For Ni6Cu2PdSn3 (P-3m1), we search for the pressure that gives a mean nearest-neighbour distance of 2.516 Å, within 0.001 Å, using PBEsol as implemented in the unnamed plane-wave code. We compute this quantity only at 0, 1.5, 3, 4.5 and 6 GPa.

The first run, at 0 GPa, gives 2.520 Å. The value so far is too high. Since pressure usually brings the atoms closer together, the next run uses 3 GPa, which gives 2.507 Å. The straight line through the two most recent points crosses the target at roughly 0.9 GPa. Running at 1.5 GPa, as close as the settings allow, gives 2.514 Å. No setting meets the tolerance. The target of 2.516 Å lies between the results for the neighbouring settings 0 GPa and 1.5 GPa, but neither falls close enough. The closest is 1.5 GPa, with 2.514 Å, and a straight line between the two results reaches the target at about 1.0 GPa.